### The biaxial strain in the (0001) plane at which CrFeO3 (R-3) reaches a given strain normal to the plane

At what biaxial strain in the (0001) plane does the strain normal to the plane of CrFeO3 (R-3) come to 1.065 %, within 0.200 %? This is answered by calculations with rigid-ion Morse, carried out in LAMMPS 22 Jul 2025. Within this data set, results can only be looked up at -2, -1, +1 and +2 %.

At +1 %, the first calculation gives -0.924 %.

At this point the value is too low. The search continues on the side given by the fact that a crystal that is stretched in a plane usually gets thinner across it, which leads to -1 % and a result of 0.926 %. This meets the target of 1.065 % within the tolerance. The search took two runs in total.